At which biaxial strain in the (0001) plane does the density of MoN (NiAs type) reach 9.030 g/cm³, within 0.010 g/cm³? We answer this with PBE calculations in Quantum ESPRESSO. For this question, the workflow performs runs at 0, +0.5, +1 and +1.5 % and at no intermediate setting.

We start at 0 % and obtain 9.094 g/cm³. Because stretching a crystal usually lowers its density, a result that is too high points to +1 % as the next setting. That run gives 8.964 g/cm³. From a linear estimate on the last two points, the target lies at about +0.49 %. The run at the nearest setting, +0.5 %, gives 9.029 g/cm³. This value falls within the tolerance, and the search concludes.

The table below gives each run in turn, in the order in which it was made.

<table>
<tr><th>strain (%)</th><th>density (g/cm³)</th></tr>
<tr><td>0</td><td>9.094</td></tr>
<tr><td>1</td><td>8.964</td></tr>
<tr><td>0.5</td><td>9.029</td></tr>
</table>